### Screening crystals that contain silicon for a target maximum zone-centre phonon frequency without LO shift

I want to find, among 9 crystals that contain silicon, one with a maximum zone-centre phonon frequency without LO shift of 722 cm⁻¹, within 20 cm⁻¹. I compute the candidates one after another with PBE in VASP.

Earlier calculations give the following mean nearest-neighbour distance for the candidates.

```
candidate	mean nearest-neighbour distance (Å)
Si3C (Pmn2_1)	1.935
SnSiO4 (P2)	1.728
Si4SnC5 (P3m1)	1.909
Si3Pb (P3m1)	2.453
SiSn (C2/c)	2.506
Mg4SiGeO8 (P3m1)	1.822
TiWSi2 (P-6m2)	2.594
Si2Pb (I-4m2)	2.557
SiSn (rock salt)	2.825
```

I guide the choice by a trend seen in earlier results for crystals that contain silicon: those with a larger mean nearest-neighbour distance mostly have a lower maximum zone-centre phonon frequency without LO shift. Run 1: SiSn (C2/c), with a maximum zone-centre phonon frequency without LO shift of 457 cm⁻¹. The last value is too low. I continue with Si3C, whose mean nearest-neighbour distance of 1.935 Å is smaller, and get 721 cm⁻¹. That matches the target of 722 cm⁻¹ within the tolerance, and I stop after two runs.